Using PET-MAD-S 1.6 in UPET, we seek the strain along [001] under uniaxial stress for which the density of Ga2Se3 (Cc) comes to 5.012 g/cm³, allowing a tolerance of 0.005 g/cm³. Runs were possible at -2, -1, 0, +1 and +2 % and at no other settings, which limits the question to these points.

At 0 %, the initial run gives 4.959 g/cm³. The value so far was too low. Because stretching a crystal usually lowers its density, the next run used −2 %, which gave 5.011 g/cm³. This lies within the tolerance, so the search ends here.